Problem: find the pressure for which the lattice parameter a of Cu2ZnSnS4 (I-4) equals 5.3501 Å within a tolerance of 0.0100 Å. Calculations use HSE06 in VASP. Consider only 0, 4, 8 and 16 GPa, since runs at any other setting are not possible here.

At 0 GPa, the calculation yields 5.4478 Å. With the value too high, the next setting is chosen on the side indicated by the fact that pressure usually shortens the lattice parameters. This is 4 GPa, and the result is 5.3558 Å. The value is accepted. In total, two runs were made.